Searching crystals of three elements for a wanted band gap

The target was a band gap of 1.50 eV, within 0.20 eV. The candidates were 14 crystals of three elements. I calculated one at a time, with PBEsol0 in VASP. Before these runs, the structures were relaxed with a different method, r2SCAN.

The table lists the mean atomic mass of each candidate. These values were known beforehand.

```
candidate         structure  mean atomic mass (u)
TaPO5                  C2/c                 41.70
TiSn3S8                R-3m                 55.04
Na4CuO3                  Cc                 25.44
BaTiO3     cubic perovskite                 46.64
SiPbO4               I4_1md                 49.88
In3BN4                 P3m1                 51.41
Hg5TeSe4              I-4m2                144.64
LuInO3                  R-3                 67.56
MnSO4                  Cmcm                 25.17
Si3PbO8                Immm                 34.95
InAlSb2                P3m1                 96.33
Na4GeO3                  Cc                 26.57
AlIn3N4               P-43m                 53.43
Na4SnO3                  Cc                 32.33
```

Earlier results for crystals of three elements show that those with a higher mean atomic mass mostly have a smaller band gap. I used that to pick the next candidate.

The first candidate was TaPO5. Its band gap came out at 5.89 eV. The value was too high, so the next candidate needed a higher mean atomic mass. InAlSb2 has 96.33 u. Its result was 1.73 eV. The result was above the target. So I went to a higher mean atomic mass and chose Hg5TeSe4 (144.64 u). That gave 0.42 eV. The search came up empty after three runs. For a target of 1.50 eV, the results and the search rule say the mean atomic mass should lie between 96.33 u and 144.64 u. No untried candidate does. InAlSb2 was the closest, at 1.73 eV.